To identify which of 13 crystals that contain gallium reaches a minimum direct gap of 0.655 eV, within 0.100 eV, the candidates are calculated in turn with HSE06 in VASP. The crystal structures had been relaxed beforehand with LDA.

Known values of the mean atomic mass are given for all candidates in the following table.

```
candidate   structure  mean atomic mass (u)
Ga5InN6         P-3m1                  45.6
GaIn3P4         P-43m                  67.3
Sc5GaN6         P-62m                  31.5
GaN          wurtzite                  41.9
Al3Ga3As5P       P3m1                  58.0
ScGa5N6          P3m1                  39.8
Ga4PN3          P-43m                  44.0
Ga3As2P         I-4m2                  65.0
Al3Ga2As5         R3m                  59.5
AlGa5N6          P3m1                  38.3
Ga2S3            Imm2                  47.1
GaIn3Sb4        P-43m                 112.7
GaIn3As4        P-43m                  89.2
```

Earlier results for crystals that contain gallium indicate that a higher mean atomic mass mostly comes with a smaller minimum direct gap, and the candidates are chosen with this in mind. Ga5InN6 is calculated first and yields 2.150 eV. Too high a value is obtained, so the search moves to a higher mean atomic mass. For GaIn3As4, with 89.2 u, the result is 0.800 eV. This is too high, so a crystal with a higher mean atomic mass is taken next: GaIn3Sb4, with 112.7 u. It gives 0.671 eV. The target value of 0.655 eV is reached with this crystal, after three runs in total.